Search over the share of Rb replaced by Cs for a target lattice parameter b in RbAsO2 (Pbcm)

Calculations with PBE+D3(BJ) (SIESTA) are used to find the share of Rb replaced by Cs that brings the lattice parameter b of RbAsO2 (Pbcm) to 7.9367 Å, within 0.0200 Å. Calculations are available only at the following settings: 0, 25, 50, 75 and 100 %.

The search starts at 25 %, giving 7.8790 Å. This is below the target. A second run at 75 % establishes the direction and gives 8.0959 Å. From a straight line through the last two runs, the target lies at about 38 %. The run at 50 %, the closest available setting, gives 7.9764 Å. The search terminates with no qualifying setting. Between the neighbouring settings 25 % and 50 % the result crosses the target of 7.9367 Å, but both values miss it by more than the tolerance. 50 % comes closest with 7.9764 Å, and linear interpolation locates the target at roughly 40 %.